### Crystals that contain zirconium: search by shear modulus

The goal is to find, among 13 crystals that contain zirconium, one with a shear modulus of 83.74 GPa ± 3.00 GPa. Each candidate is calculated with SevenNet-0+D3(BJ) in SevenNet 0.13.0.

Known values of volume per atom from earlier calculations are collected here for all candidates.

| candidate | structure | volume per atom (Å³) |
|---|---|---|
| ZrHfSe4 | I-4m2 | 25.157 |
| ZrSiN2O | Cc | 15.653 |
| Zr3PbO8 | Cmmm | 13.393 |
| MgZr2O5 | Cmcm | 13.684 |
| ZrSnS4 | P2/m | 21.835 |
| ZrCdO3 | R3c | 13.290 |
| ZrTiSe2S2 | P3m1 | 20.947 |
| BaSrZrTiO6 | F-43m | 13.585 |
| ZrTi3S4O4 | Cm | 18.637 |
| Y4Zr3HfO14 | R-3m | 13.245 |
| ZrHfCl8 | P2 | 26.745 |
| ZrHf2TiCl16 | P1 | 26.064 |
| Sr4ZrTi3O12 | Im-3m | 12.646 |

In earlier results for crystals that contain zirconium, the shear modulus is mostly lower where the volume per atom is larger. The search relies on this within these crystals. The first candidate is ZrTiSe2S2, with a shear modulus of 19.98 GPa. The value falls short. Sr4ZrTi3O12, with a smaller volume per atom of 12.646 Å³, is tried next and gives 98.87 GPa. A straight line through the two latest results suggests a volume per atom of about 14.238 Å³. The next run is for MgZr2O5, at 13.684 Å³, and gives 53.83 GPa. From a linear estimate, the target lies at a volume per atom of about 12.995 Å³. Among the candidates left, Y4Zr3HfO14 is closest with 13.245 Å³, giving 83.81 GPa. Y4Zr3HfO14 meets the target of 83.74 GPa with 83.81 GPa, after four runs.